### Solution: choosing among crystals that contain tin by minimum direct gap

The task is to find, among 10 crystals that contain tin, a crystal whose minimum direct gap is 3.13 eV to within 0.07 eV. The minimum direct gap is computed with vdW-DF-C09 in SIESTA, one crystal after another.

The formation energy of every candidate is already known from previous calculations. The values are collected here:

```
candidate   structure  formation energy (eV/atom)
BaSnO2         P4/nmm                       −1.95
CaSnF6          Fm-3m                       −3.18
Ba2TiSnO6       Fm-3m                       −3.00
CaTiSnPbO6      F-43m                       −2.45
Li2ZnSnS4       I-42m                       −1.02
SrTi2SnO6      P4/mmm                       −3.08
CaHfSnPbO6      F-43m                       −2.52
Ge3Sn3N8           R3                       −0.01
CaZrSnPbO6      F-43m                       −2.49
MgSn5O6          P4mm                       −1.67
```

What we know from crystals that contain tin is that a higher formation energy tends to come with a smaller minimum direct gap. The choice of candidates follows from this.

1. For CaTiSnPbO6, the first crystal we calculate, the minimum direct gap is 3.02 eV.
2. As the value falls short of the target, the next candidate is chosen with a lower formation energy. This is CaZrSnPbO6 (−2.49 eV/atom), which yields 3.15 eV.

The answer is CaZrSnPbO6: its result, 3.15 eV, meets the target. In total, two runs were needed.